### Finding the wanted elastic constant C44 among crystals of space group P6/mmm

Which of 15 crystals of space group P6/mmm has an elastic constant C44 of 150.2 GPa, within 8.0 GPa? We calculate the elastic constant C44 for one candidate at a time with PET-OMAD-S in UPET.

The following table gives the mean nearest-neighbour distance of the candidates, taken from earlier calculations.

```
candidate,mean nearest-neighbour distance (Å)
LuYCo6B4,2.1816
LuB2,2.0957
NaMo3O9,1.9661
YH2Cl,2.2976
BaLaSi4,2.6955
ZnBe5,2.1852
Sb,3.0845
ScNbB4,2.0070
SrSi2,2.6765
TiB2,1.9485
Hf3AlB8,2.0080
MgB2,2.0089
CaMg10Cd,3.0578
YZr3B8,2.0578
LaZn5,2.6802
```

Within crystals of space group P6/mmm, earlier results show that the elastic constant C44 is mostly lower when the mean nearest-neighbour distance is larger. Candidates are chosen with this in mind. For TiB2, the first candidate, the calculation gives 238.8 GPa. The result exceeds the target. We pick a crystal with a larger mean nearest-neighbour distance, YH2Cl at 2.2976 Å, and obtain 4.1 GPa. A straight line through the last two results puts the target at a mean nearest-neighbour distance of about 2.0803 Å. Of those left, LuB2 comes nearest (2.0957 Å), and it gives 148.7 GPa. The search ends with this crystal, which meets the target after three runs.